This workflow searches for the shear strain between [11-20] and [0001] that brings the volume per atom of Ba2N (R-3m) to 34.114 Å³ (tolerance 0.006 Å³). Each run is a PET-MAD-S 1.6 calculation in UPET 0.3.1. No intermediate settings are available, as runs are limited to 0, +2.25, +4.5 and +6.75 %.

Starting at 0 % gives a value of 34.242 Å³. The first run used a setting at the end of the available range, and its result was too high. Only settings on one side therefore remain, and the next to try is +4.5 %, which gives 34.137 Å³. The step was not large enough. Going on to +6.75 % gives 34.115 Å³. This lies within the tolerance, so the search ends.

Each run discussed in this section appears in the table below, listed in the order in which it was made.

<table>
<tr><th>strain (%)</th><th>volume per atom (Å³)</th></tr>
<tr><td>0</td><td>34.242</td></tr>
<tr><td>4.5</td><td>34.137</td></tr>
<tr><td>6.75</td><td>34.115</td></tr>
</table>